Out of 15 crystals of space group C2/m, which one has a minimum direct gap of 3.5 eV (within 0.1 eV)? To find out, we calculated the minimum direct gap for the candidates one after the other, using HSE06 in VASP 6.6.1. All crystal structures come from an earlier relaxation with PBE.

The known mean atomic mass values of the candidates are these:

\begin{tabular}{lr}
\hline
candidate & mean atomic mass (u) \\
\hline
TiPt2SnS8 & 68 \\
Ge2N2O & 38 \\
TiGe3O8 & 33 \\
Sc5AlN6 & 28 \\
Y3InN4 & 55 \\
Pb5Te2Se3 & 153 \\
Sr4ScNbSe8 & 80 \\
Pb5Te4Se & 163 \\
Na2LaLuS4 & 61 \\
YAlSi2O7 & 26 \\
HgSiO3 & 55 \\
TiSi3O8 & 22 \\
YScIn2N4 & 52 \\
Ba2YCu5S6 & 62 \\
Ti3SiO8 & 25 \\
\hline
\end{tabular}

Among crystals of space group C2/m, earlier results show that a smaller minimum direct gap is mostly found where the mean atomic mass is higher. This guided our choice. The first candidate is Pb5Te2Se3, and its minimum direct gap comes out as 1.0 eV. The result is too low. TiPt2SnS8, with a mean atomic mass of 68 u, is a candidate with a lower mean atomic mass, and it gives 1.3 eV. The value is below the target, so we picked TiSi3O8, which has a lower mean atomic mass (22 u). Its result is 3.5 eV. That is close enough, so this is the one.